Calculations with PBE in CP2K search 13 crystals of two elements for a density of 11.8 g/cm³, within 0.5 g/cm³, one candidate at a time.

We already know the mean atomic mass of every candidate and list it below.

| candidate | mean atomic mass (u) |
|---|---|
| TaNi3 (I4/mmm) | 89 |
| LiPd7 (Fm-3m) | 94 |
| PdPt (R-3m) | 151 |
| Al3Cu (C2/m) | 36 |
| NbAg (Cmmm) | 100 |
| AgPt3 (Cu3Au type) | 173 |
| AgPt (CsCl type) | 151 |
| PdPb2 (I4/mcm) | 174 |
| TaCo2 (cubic Laves) | 100 |
| MnZn (CsCl type) | 60 |
| SrTe2 (Pa-3) | 114 |
| Si11C (C2) | 27 |
| OsSi (P2_13) | 109 |

For crystals of two elements, earlier results link a higher mean atomic mass to a higher density in most cases, and the search relies on this link.

For the first candidate, MnZn, the calculation gives 7.1 g/cm³. Too low, so we pick a crystal with a higher mean atomic mass. The choice is NbAg, at 100 u, which gives 9.3 g/cm³. The result falls short of the target. We turn to a crystal with a higher mean atomic mass, SrTe2 with 114 u, and obtain 4.6 g/cm³. The result for SrTe2 runs against the rule of thumb and moves away from the target. Since the mean atomic mass is not the whole story, the search carries on. To raise the result, the next candidate is PdPb2, whose mean atomic mass of 174 u is higher. It gives 11.5 g/cm³. This crystal is the one the search looks for, so the search ends.